Selecting among crystals of four elements by transverse speed of sound

The question is which of 8 crystals of four elements has a transverse speed of sound of 3.20 km/s, within 0.09 km/s. The transverse speed of sound is calculated with PBEsol in the unnamed plane-wave code, one candidate at a time. The table below lists the mean nearest-neighbour distance of every candidate, taken from earlier calculations.

```
candidate    structure  mean nearest-neighbour distance (Å)
Ba2ZrGeO6       P4/mmm                                2.134
Al3SbAsP          Pmm2                                2.439
AlAg2BS4           I-4                                2.118
TaNbMoP3           P-6                                2.480
HfNbV2N4        P4/mmm                                2.112
MgPb3Te2Se2        R3m                                3.004
MnFePdSi         F-43m                                2.516
Zn2Cd2Te3Se         C2                                2.573
```

The choice is guided by earlier results for crystals of four elements: in these, a larger mean nearest-neighbour distance mostly comes with a lower transverse speed of sound.

For Zn2Cd2Te3Se, the first candidate, the result is 1.81 km/s.

The value is too low, which points to a smaller mean nearest-neighbour distance. The next candidate, Ba2ZrGeO6 at 2.134 Å, gives 3.99 km/s.

A value that is too high calls for a larger mean nearest-neighbour distance, so Al3SbAsP, whose mean nearest-neighbour distance is 2.439 Å, is calculated next, giving 3.22 km/s.

With this result the crystal sought is found, and no further candidates are examined.